Tuning the minimum optical phonon frequency of KLuS2 (R-3m) by pressure

For KLuS2 (R-3m), we search for the pressure that gives a minimum optical phonon frequency of 99.02 cm⁻¹ within 0.50 cm⁻¹. The runs use PBE in VASP 6.6.1. Calculations are available only at 0, 0.5, 1 and 2 GPa.

At 0.5 GPa, the result is 96.40 cm⁻¹. This is too low. One run does not show which way to go. A second run at 0 GPa gives 93.87 cm⁻¹. The last two runs suggest, by a straight line, about 1.02 GPa. The closest setting we can use is 1 GPa. It yields 98.74 cm⁻¹. This value is close enough to 99.02 cm⁻¹. The search is complete after three runs.